The aim is to find, among 9 crystals that contain aluminium, one whose formation energy is -2.4813 eV/atom to within 0.0700 eV/atom. Each candidate is calculated in turn with MACE-MPA-0+D3(BJ), using MACE.

Earlier calculations give the mean nearest-neighbour distance of each candidate, listed below.

| candidate | structure | mean nearest-neighbour distance (Å) |
|---|---|---|
| ScAl5N6 | R32 | 1.9085 |
| ScAl2InN4 | Pm | 1.9440 |
| Sc2Al2InN5 | R3m | 2.1550 |
| BaAl2PbO6 | I-42m | 2.0555 |
| YScAl2O6 | Imm2 | 1.9388 |
| SrTiAl2O6 | R32 | 1.9091 |
| MgAl4CdO8 | F-43m | 1.9434 |
| AlInO3 | Cm | 1.9066 |
| Al2GaInSb4 | Pmm2 | 2.6740 |

In earlier results for crystals that contain aluminium, the ones whose mean nearest-neighbour distance is larger mostly have a formation energy that is higher, so the mean nearest-neighbour distance is a useful guide here.

The first candidate is YScAl2O6, and its formation energy comes out as -3.4873 eV/atom.

Below the target. Sc2Al2InN5 has a larger mean nearest-neighbour distance, 2.1550 Å, and gives -1.2821 eV/atom.

The linear estimate from the last two results is a mean nearest-neighbour distance of about 2.0374 Å. We take BaAl2PbO6, at 2.0555 Å the nearest one left, and get -2.4415 eV/atom.

That matches the target of -2.4813 eV/atom, and the search ends after three runs.